Which of 10 films with (010) faces has a minimum direct gap of 2.63 eV within 0.09 eV? Candidates are calculated one at a time with PBEsol in VASP 6.6.1. For each candidate, mean nearest-neighbour distance is already available from earlier calculations:

| candidate | crystal structure | film | mean nearest-neighbour distance (Å) |
|---|---|---|---|
| Ga3SbAs2(010) | Imm2 | 18.5 Å | 2.48 |
| MgZn3SeS3(010) | Cm | 7.8 Å | 2.30 |
| Ca2PbO4(010) | Pbam | 4.9 Å | 2.17 |
| Ag2SO4(010) | Fddd | 5.7 Å | 1.71 |
| Cu2BrCl(010) | Pmc2_1 | 19.8 Å | 2.31 |
| Al2GaInS6(010) | Cm | 3.7 Å | 2.23 |
| CaMgSi(010) | Pnma | 8.8 Å | 2.76 |
| MgCd3Se2S2(010) | Cm | 8.4 Å | 2.48 |
| ScOF(010) | P2_1/c | 5.1 Å | 1.95 |
| Zn2CdHg3Te6(010) | Cm | 13.4 Å | 2.68 |

Among films with (010) faces, mean nearest-neighbour distance and minimum direct gap mostly move in opposite directions in earlier results: a larger mean nearest-neighbour distance goes with a smaller minimum direct gap. The search uses this. The search starts with MgCd3Se2S2(010), which gives 1.84 eV. The last value is too low. Moving to a smaller mean nearest-neighbour distance, the next candidate is Ca2PbO4(010), with 2.17 Å. It gives 1.91 eV. Since the value falls short of the target, ScOF(010) is chosen next for its smaller mean nearest-neighbour distance of 1.95 Å. Result: 2.66 eV. This crystal satisfies the requirement, so no further candidates are checked. Total: three runs.